### Finding the thickness of a film with (110) faces at which SrF2 (fluorite) reaches a target electron affinity

The task is to find the thickness of a film with (110) faces at which SrF2 (fluorite) has an electron affinity of 0.813 eV, to within 0.020 eV. Calculations with PBEsol, performed in CP2K, provide the answer. Runs are available at 4.1, 8.2, 12.2 and 16.3 Å and at no other settings.

At 16.3 Å, the calculation yields 0.671 eV. An extreme setting was tried first. Its result falls short of the target, which leaves settings on one side only. Next: 8.2 Å, with 0.801 eV. This agrees with the target of 0.813 eV within the tolerance, which concludes the search after two runs.